### The thickness of a film with (0001) faces at which Te (P3_221) reaches a target work function

At which thickness of a film with (0001) faces does Te (P3_221) have a work function of 4.601 eV, within 0.030 eV? We answer this question with PBE calculations in PySCF. For the geometry, we rely on a prior relaxation with PBEsol. Only the settings 4, 9.9, 15.9 and 21.8 Å are open to us for calculations.

We start at 4 Å and obtain 4.075 eV. I start at one end of the range, and the result falls short. This leaves settings on one side only. With 9.9 Å, the value becomes 4.423 eV. The last change helps but falls short, so the next run goes further, to 21.8 Å. It yields 4.587 eV. This meets the target of 4.601 eV within the tolerance, and the search finishes after three runs.

The following table summarises each run of this search in the order it takes place.

```
thickness (Å)	work function (eV)
4	4.075
9.9	4.423
21.8	4.587
```